To find the pressure at which the lattice parameter b of AlInAsP (Pmm2) comes to 4.074 Å within 0.002 Å, we ran SCAN calculations in GPAW 26.7.0. The possible settings were 0, 0.5, 1 and 1.5 GPa, and runs were restricted to these.

The search began at 0 GPa. The result was 4.088 Å. Because pressure usually shortens the lattice parameters and the last result was too high, the next setting followed directly: 0.5 GPa. Its run gave 4.079 Å.

The last two runs, joined by a straight line, pointed to about 0.78 GPa. The next run was at 1 GPa, the nearest available setting, and gave 4.071 Å. We found no setting that hit 4.074 Å within the tolerance. The neighbouring settings 0.5 GPa and 1 GPa fell on either side of it, and the closer result came from 1 GPa, at 4.071 Å. A straight line through both results crossed the target near 0.81 GPa.

The following table lists the runs in the order in which they were done.

| pressure (GPa) | b (Å) |
|---|---|
| 0 | 4.088 |
| 0.5 | 4.079 |
| 1 | 4.071 |